Calculations with r2SCAN in the unnamed plane-wave code were run to find the biaxial strain in the (001) plane that brought the in-plane stress of ScAs (rock salt) to 4.5 GPa within 0.6 GPa. Only the settings -2.4, -1.2, +1.2 and +2.4 % were available for runs.

At −2.4 %, the initial run yielded −6.3 GPa. It was known that more stretching needs more tensile stress. As the current value was too low, the search moved to −1.2 %, which gave −2.9 GPa.

A straight line through the last two runs reached the target at about +1.4 %. The nearest available setting was +1.2 %, which gave 2.5 GPa. By linear estimate from the two latest runs, the target lay near +2.1 %. The next run used +2.4 % and gave 4.7 GPa. The tolerance was met, and the search ended here.